The question is which of 10 crystals of space group P-43m that contain phosphorus reaches a bulk modulus of 42.58 GPa, with a tolerance of 4.00 GPa. PBEsol calculations in Quantum ESPRESSO test one candidate at a time. From earlier calculations, the formation energy of every candidate is already known.

| candidate | formation energy (eV/atom) |
|---|---|
| B4SbP3 | -0.128 |
| Sn3P4 | 0.056 |
| B4P3N | -0.337 |
| Al3InP4 | -0.478 |
| Al4PN3 | -0.997 |
| Al4Sb3P | -0.189 |
| In3BP4 | -0.065 |
| GaB3P4 | -0.224 |
| In4Sb3P | -0.075 |
| AlB3P4 | -0.220 |

Within crystals of space group P-43m that contain phosphorus, formation energy and bulk modulus mostly move in opposite directions in earlier results, with a higher formation energy giving a lower bulk modulus. This guides which candidate comes next.

1. Calculated first, Al4Sb3P gives a bulk modulus of 60.38 GPa.
2. Since the value is too high, In3BP4 follows, with its higher formation energy of -0.065 eV/atom. The result is 81.68 GPa.
3. In3BP4 goes the wrong way, which shows that formation energy is not all that matters. The search continues from here. Since the value is too high, Sn3P4 follows, with its higher formation energy of 0.056 eV/atom. The result is 43.35 GPa.

This crystal meets the target within the tolerance, which ends the search.